The task: find the biaxial strain in the (10-10) plane at which Zr (hcp) has a maximum zone-centre phonon frequency without LO shift of 142 cm⁻¹, give or take 1 cm⁻¹. Each trial is a PBE calculation run in VASP. Keep in mind that results can be obtained for 0, +1, +2 and +3 % only, so those are the settings we can check.

As a starting point we take 0 %, which gives 150 cm⁻¹.

We began at one end of the range and got a value above the target. The search can only continue in one direction now. Trying +2 % gives 132 cm⁻¹.

Drawing a straight line through the last two points, we expect the target near +0.9 %. We run the closest setting, +1 %, and get 142 cm⁻¹.

We are within the tolerance now, and the search stops.